## Finding the biaxial strain in the (010) plane that gives Al2Ga2SbAs2P (Aem2) the mean nearest-neighbour distance we want

I searched for the biaxial strain in the (010) plane at which the mean nearest-neighbour distance of Al2Ga2SbAs2P (Aem2) is 2.4339 Å, give or take 0.0020 Å, using GFN1-xTB in tblite. Runs are possible at -4.5, -3, -1.5 and 0 % and at no setting in between.

At -4.5 %, the first result was 2.3914 Å.

With the current value too low, and given that stretching a crystal usually moves its atoms apart, the sensible next step was -3 %. It produced 2.4040 Å.

From a linear estimate through the last two runs, the target should be at about +0.6 %. At 0 %, the nearest available setting, the result was 2.4336 Å.

Since that falls inside the tolerance, no further runs were needed. In total it took three runs.